## Biaxial strain in the (010) plane required for a given band gap of ZrMoO5 (Pm)

The biaxial strain in the (010) plane is sought at which ZrMoO5 (Pm) has a band gap of 0.89 eV, with a tolerance of 0.03 eV. Calculations with PBE in SIESTA decide the question. Crystal structures were relaxed beforehand with PBEsol. Runs can be performed at -2, -1, 0, +1 and +2 %, and at no other setting.

Starting at 0 %, the result is 0.63 eV. This is too low. A single run does not show the direction of change, so a second run is made at -2 %, giving 0.40 eV. A straight line through the two most recent runs puts the target at roughly +2.3 %. The next run uses +2 %, the closest possible setting, and yields 0.91 eV. The deviation from 0.89 eV is within the tolerance. The search is complete after three runs.

Every run from the preceding description appears in the table below, in sequence.

```
strain (%)  band gap (eV)
0                    0.63
-2                   0.40
2                    0.91
```